This workflow looks for the biaxial strain in the (010) plane that brings the band gap of MgZnO2 (Pmmn) to 2.72 eV, with a tolerance of 0.02 eV. The calculations use PBE+D3(BJ) in Quantum ESPRESSO 7.5. The calculations start from structures that were relaxed earlier with PBEsol. Only the settings -2, -1, 0, +1 and +2 % can be computed.

A first run is made at -1 %. It gives 2.57 eV. The value so far is too low, but one run gives no direction. A second run at 0 % gives 2.45 eV. The last two results define a straight line that reaches the target at about -2.3 %. Since the closest setting available is -2 %, the next run uses it and gives 2.71 eV. The search is complete after three runs, because this value is within the tolerance.